Question: which of 15 crystals of four elements has a density of 3.055 g/cm³, within 0.300 g/cm³? Density was calculated one candidate at a time with AM05 in SIESTA 5.4.2. Known beforehand for each candidate is its mean atomic mass:

```
candidate           mean atomic mass (u)
Si8GeSn6C (Cm)                        64
KNaTiO3 (C2/c)                        26
ZrHfTi2O8 (Amm2)                      41
ZrTiW2Si4 (Pm)                        77
Ba3SrTa2O9 (P-3m1)                    67
TaVRuW (F-43m)                       129
YSc2Cu3O6 (C2/m)                      39
CdSnSbCl (Amm2)                       97
Ca2SeSO2 (R3m)                        37
Ga3InAsN3 (P3m1)                      55
CdPbTeSe (R3m)                       132
CsLiWO4 (F-43m)                       55
Sc2GaInS6 (P-3m1)                     47
TaNb2CO2 (Cm)                         68
Mg2GaAgTe4 (I-42m)                    92
```

Earlier results for crystals of four elements show that those with a higher mean atomic mass mostly have a higher density. That guides the choice here.

CdPbTeSe first: 7.729 g/cm³. Above target, so the next candidate has a lower mean atomic mass: Mg2GaAgTe4 at 92 u. It gives 4.750 g/cm³. Linear estimate from the last two points: mean atomic mass about 69 u. Nearest candidate left: TaNb2CO2 at 68 u. Result: 10.288 g/cm³. Contrary to the rule of thumb, TaNb2CO2 lands further from the target, so more than mean atomic mass matters. Since the value is too high, a lower mean atomic mass is needed. KNaTiO3, with 26 u, gives 3.012 g/cm³. That is close enough to 3.055 g/cm³ to be within the tolerance, so this crystal is the one sought.